The task is to find the biaxial strain in the (001) plane at which PbS (rock salt) has a density of 7.95 g/cm³, to within 0.03 g/cm³. The density is calculated with PET-OMAD-S in UPET. Runs are possible at -1.5, 0, +1.5 and +3 % and at no other setting.

The first run, at 0 %, gives 7.72 g/cm³.

The value so far is too low. Since stretching a crystal usually lowers its density, the next setting to try is -1.5 %, which gives 7.94 g/cm³. Since this value lies within the tolerance, no further run is needed.